The goal: among 13 crystals of space group P6_3/mmc, find a quasiparticle mass enhancement of 2.01. Within 0.01 is fine. The quasiparticle mass enhancement comes from PBEsol+DMFT, run in w2dynamics, candidate by candidate. Before these runs, the structures had already been relaxed, using r2SCAN. DMFT describes the paramagnet at 600 K.

We already know the maximum lasting d-shell moment of each candidate from earlier calculations. Here they are.

```
candidate  max. lasting moment of a d shell (μB)
Al3Rh                                        0.0
Ta2Al3Ni                                     0.0
Ti2S                                         0.1
Ti3GeC2                                      0.1
TaNi3                                        0.0
Ti3GaC2                                      0.1
BaNbO3                                       0.2
RuPbO3                                       1.3
TaPd3                                        0.0
TaRu3                                        0.1
ZrAlNi2                                      0.0
ZrInNi2                                      0.1
Pd                                           0.1
```

In crystals of space group P6_3/mmc, earlier results link the two. A larger maximum lasting d-shell moment mostly means a larger quasiparticle mass enhancement. We let that steer the choice.

We start with Pd. Its quasiparticle mass enhancement comes out at 1.30.

Too low. So next we want a larger maximum lasting d-shell moment. That's RuPbO3, at 1.3 μB. It gives 2.01.

Good. This is the crystal we wanted.